The exercise asked at which biaxial strain in the (11-20) plane the mean nearest-neighbour distance of ZnHgSe2 (R3m) reached 2.526 Å, within 0.001 Å. Calculations with PET-MAD-S 1.6 in UPET were used to answer it. Runs could be carried out only at 0, +0.8, +1.6 and +2.4 %, so the search was restricted to these settings.

A first run was made at 0 %. It gave 2.512 Å. At this stage the value was too low. It is known that stretching a crystal usually moves its atoms apart. The search therefore continued with +0.8 %, and the result was 2.519 Å. Treating the last two results as lying on a straight line gave an estimate of about +1.60 %, so the next run was made at +1.6 %, yielding 2.526 Å. This fell within the tolerance, so the search was complete after three runs.